We want the biaxial strain in the (0001) plane that brings the band gap of Ga3InTe2Se2 (P3m1) to 0.455 eV, give or take 0.010 eV. Calculations with PBE+D4, run in VASP, are used to find it. We can run at -2.4, -1.6, -0.8 and 0 % and at no other settings.

A first calculation at −2.4 % comes out at 0.586 eV. As the opening run used the end-most setting and the result was too high, the search can only go one way from here. −1.6 % gave 0.534 eV.

The change was in the right direction but too small, so −0.8 %, further along, is tried next. It gives 0.457 eV. That is near enough to 0.455 eV. Search finished after three runs.